For IrSn4 (Ccce), the question is which biaxial strain in the (001) plane gives an in-plane stress of 0.80 GPa within 0.20 GPa. Each run is a MACE-MPA-0 calculation in MACE. Calculations are available only at -1.5, -0.75, +0.75 and +1.5 %.

A first calculation at −0.75 % yields −0.93 GPa. So far the value is too low. It is known that more stretching needs more tensile stress. Accordingly +1.5 % is tried next and yields 1.61 GPa. A linear estimate through the last two points gives about +0.78 %, so the next run is at +0.75 %. It yields 0.83 GPa. This is within the tolerance of the target, and the search ends after three runs.